The minimum direct gap of AlInP2 (R3m) depends on the biaxial strain in the (0001) plane. Using TPSS in VASP, we search for the setting that brings it to 1.376 eV, within 0.010 eV. Each run must use one of the following settings: -4.5, -3, -1.5 and 0 %.

Starting at 0 %, the value comes out as 1.649 eV. An initial value above the target, obtained at the limit of the range, left settings on only one side to try. Next was −1.5 %: 1.645 eV. The direction is correct, yet the step was too small. We proceed to −4.5 % and obtain 1.375 eV. With this value the target of 1.376 eV is met within the tolerance, and the search is finished. By interpolation, the setting giving exactly 1.376 eV is about −4.49 %.